### Finding the thickness of a film with (110) faces at which TiCo (CsCl type) reaches a target mean nearest-neighbour distance

For TiCo (CsCl type), we look for the thickness of a film with (110) faces that gives a mean nearest-neighbour distance of 2.4103 Å within 0.0050 Å. Each run is a calculation with SevenNet-0 in SevenNet 0.13.0. The setup permits calculations at 4.2, 6.3, 8.4 and 10.5 Å, and no other values can be chosen.

At 8.4 Å, the calculation yields 2.5055 Å. This is too high. Since a single run does not show in which direction to proceed, a second run is made at 6.3 Å. It gives 2.4799 Å. The last step went in the right direction but not far enough, so the next run is made further on, at 4.2 Å. It gives 2.4107 Å. The result falls within the tolerance, and the search stops after three runs.

The following table records each of the preceding runs, arranged in the order in which they were made.

| thickness (Å) | mean nearest-neighbour distance (Å) |
|---|---|
| 8.4 | 2.5055 |
| 6.3 | 2.4799 |
| 4.2 | 2.4107 |